The question addressed here is what pressure gives ZrSnPb2O6 (Amm2) a volume per atom of 13.755 Å³, within 0.050 Å³. It is answered by a sequence of PET-OMat-S calculations in UPET. Calculations are available only at the following settings: 0, 3, 6 and 9 GPa.

The search begins at 0 GPa, where the result is 14.686 Å³. So far the result is too high. It is known that pressure lowers the volume per atom. The search therefore moves to 6 GPa, which yields 14.035 Å³.

Linear estimation from the two latest results suggests a setting of about 8.6 GPa. The nearest one available, 9 GPa, returns 13.770 Å³. This is close enough to the target of 13.755 Å³ to satisfy the tolerance. The search therefore ends, having required three runs.